Screening crystals of three elements for a target mean nearest-neighbour distance

The search covers 12 crystals of three elements. For each candidate, GPAW calculates the mean nearest-neighbour distance with r2SCAN. The target is 2.6273 Å, with a tolerance of 0.0300 Å.

For all candidates, the mean atomic mass is known in advance. It is listed in the following table.

| candidate | structure | mean atomic mass (u) |
|---|---|---|
| InAu2Bi3 | P4/mmm | 189.3 |
| TaNbO4 | Pmmm | 56.3 |
| LaScO3 | P3m1 | 46.4 |
| Li6SeC | P-6m2 | 16.6 |
| Pb2TeSe | P3m1 | 155.2 |
| ZnPbTe2 | R-3m | 131.9 |
| Na2BrN | P-6m2 | 35.0 |
| TiFeTe | half-Heusler | 77.1 |
| ZrSO | half-Heusler | 46.4 |
| ZrAlCu2 | Heusler | 61.3 |
| GaAlAs2 | P-3m1 | 61.6 |
| In6As5P | P3m1 | 91.2 |

In earlier results for crystals of three elements, the mean atomic mass and the mean nearest-neighbour distance mostly rise together. Candidates with a higher mean atomic mass are therefore expected to have a larger mean nearest-neighbour distance. This guides the choice. Candidate one is Pb2TeSe. It yields 3.0015 Å. The result lies above the target. The search moves to a lower mean atomic mass. The next candidate is In6As5P, with 91.2 u. It yields 2.6171 Å. Its result matches the target of 2.6273 Å within the tolerance. This crystal is the one sought.